**A search among crystals that contain tin for a target volume per atom**

The question considered here is which of 10 crystals that contain tin reaches a volume per atom of 25.4 Å³ to within 0.6 Å³. Calculations in MACE 0.3.16 with MACE-MPA-0 address it, candidate by candidate. Each candidate is listed below together with its mean atomic mass, which is already known.

```
candidate       structure  mean atomic mass (u)
MgZnCd2Sn4O12          R3                 49.07
Zn2Cd2GeSn3O12         R3                 48.82
SnO2             fluorite                 50.24
TiSnPb2O6          P2_1/c                 67.70
SiGeSn2             P-4m2                 84.53
Cu4SiSnO8            P2/m                 37.78
SnPbB12            P4/mmm                 32.55
SiGe2Sn            Pmn2_1                 73.01
Si7Sn3                R3m                 55.27
Na2Mg5Sn3          I4/mmm                 52.36
```

The choice of candidates draws on earlier results for crystals that contain tin, which indicate that a higher mean atomic mass mostly goes together with a larger volume per atom.

For TiSnPb2O6, the first crystal considered, the volume per atom comes out as 13.2 Å³.

Since the result falls short of the target, the next candidate is chosen with a higher mean atomic mass. This is SiGeSn2, with a mean atomic mass of 84.53 u, and its calculation yields 27.8 Å³.

The result is above the target, which points to a crystal with a lower mean atomic mass. For SiGe2Sn, with a mean atomic mass of 73.01 u, the value obtained is 25.0 Å³.

For SiGe2Sn, the result of 25.0 Å³ meets the target of 25.4 Å³, so the search concludes after three runs.